For Al2GaAs2P (I-4m2), the biaxial strain in the (001) plane is sought that gives a mean nearest-neighbour distance of 2.426 Å, with a tolerance of 0.001 Å. All runs use r2SCAN in VASP. The protocol allows calculations at 0, +1, +2 and +3 % and at no intermediate or further settings.

An initial run at 0 % returns 2.418 Å. The current result is too low. It is known that stretching a crystal usually moves its atoms apart, so the search moves to +1 %, where the value is 2.426 Å. That lies within the tolerance, and no further runs are needed.